Which of 12 crystals that contain chlorine has a maximum zone-centre phonon frequency without LO shift of 724.82 cm⁻¹, within 20.00 cm⁻¹? The maximum zone-centre phonon frequency without LO shift is calculated with PET-OMAD-S in UPET 0.3.1, one candidate at a time.

Each candidate's mean nearest-neighbour distance, taken from earlier calculations, is listed below.

| candidate | mean nearest-neighbour distance (Å) |
|---|---|
| Cs2CdSnCl6 (P4/mmm) | 2.84 |
| Hg2Ge2N3Cl3 (R3) | 2.13 |
| AlCl3 (R-3c) | 2.34 |
| Na3As2PCl2 (Fmm2) | 2.53 |
| LiPdClO6 (P312) | 1.78 |
| KCl (rock salt) | 3.12 |
| LaCl3 (P6_3/m) | 2.96 |
| RbLaAsCl (R3m) | 3.07 |
| Tl2Ge2Br3Cl3 (P-4m2) | 2.82 |
| LiAgCl2 (P4/mmm) | 2.66 |
| Cs2InAgCl6 (Fm-3m) | 2.77 |
| Mg4PNCl2 (I-4m2) | 2.33 |

In earlier results for crystals that contain chlorine, mean nearest-neighbour distances and maximum zone-centre phonon frequencies without LO shift mostly move in opposite directions, a larger mean nearest-neighbour distance going with a lower maximum zone-centre phonon frequency without LO shift. This guides the choice. Start with Na3As2PCl2: 468.54 cm⁻¹. Too low. Next is Hg2Ge2N3Cl3, whose mean nearest-neighbour distance is smaller (2.13 Å). Result: 721.39 cm⁻¹. The result meets 724.82 cm⁻¹ within the tolerance, and this crystal is the one looked for.